## Solution: choosing the thickness of a film with (100) faces that gives Al2GaAsN2 (I-4m2) its wanted surface energy

Using LDA in VASP, runs at several settings of thickness of a film with (100) faces are made until the surface energy of Al2GaAsN2 (I-4m2) lies within 0.01 J/m² of 1.05 J/m². The setting must be one of 5.1, 6.8, 8.4 and 10.1 Å, as no other runs are possible.

The first run, at 10.1 Å, gives 0.93 J/m². Result of the first run: too low, at an extreme setting. That leaves the settings on one side only. Next: 8.4 Å, which gives 1.02 J/m². The value moved toward the target without reaching it. Going further, to 5.1 Å, gives 1.27 J/m². Between 5.1 Å and 8.4 Å the result crosses the target, so the next run is at 6.8 Å. It gives 1.05 J/m². That result is close enough to the target of 1.05 J/m², and the search stops after four runs.